The question is which pressure brings the minimum direct gap of SnO2 (rutile) to 0.37 eV, within 0.02 eV. Runs with PBEsol in SIESTA are used to find it. The search is restricted to 0, 1.5, 3 and 6 GPa, since runs are possible at these settings alone.

A first calculation is made at 0 GPa. It yields 0.30 eV.
The first run was made at an extreme setting. Its result was too low. This left only the settings on one side as candidates. The next choice was 3 GPa, which gave 0.47 eV.
Drawing a straight line through the last two points places the target near 1.2 GPa. At 1.5 GPa, the nearest setting, the result is 0.38 eV.
This result lies within the tolerance, so the search ends here.